The pressure at which the mean nearest-neighbour distance of GaInP2 (Cm) reaches 2.3805 Å, within 0.0010 Å, is sought. It is determined by calculations with PET-OMAD-S in UPET 0.3.1. No settings other than 0, 0.5, 1, 1.5 and 2 GPa are available for runs.

Starting at 0 GPa, the calculation yields 2.4012 Å. Because pressure usually brings the atoms closer together, a value that is too high indicates on which side the search should continue. Accordingly, 0.5 GPa is tried next, and 2.3957 Å is obtained.

The last two runs, joined by a straight line, put the target at roughly 1.88 GPa. The run is made at 2 GPa, the nearest available setting, and gives 2.3801 Å. With this result inside the tolerance, the search is complete after three runs.